The aim here is to find the strain along [0001] under uniaxial stress at which AgBiSe2 (R-3m) attains a volume per atom of 25.41 Å³, to within 0.02 Å³. The answer comes from calculations with PBE, run in ABINIT. Calculations are available only at the following settings: -1.5, 0, +1.5 and +3 %.

The search begins at 0 %, where the result is 25.26 Å³.
It is well established that stretching a crystal usually gives it more volume. As the current result was too low, the setting +3 % was the sensible next choice, and it returned 25.53 Å³.
On a linear estimate from the last two runs, the target lies near +1.7 %. The nearest setting on offer is +1.5 %, with a result of 25.40 Å³.
This meets the target within the tolerance, and three runs were needed in all.

The following table summarises each of these runs in turn, from the first to the last.

| strain (%) | volume per atom (Å³) |
|---|---|
| 0 | 25.26 |
| 3 | 25.53 |
| 1.5 | 25.40 |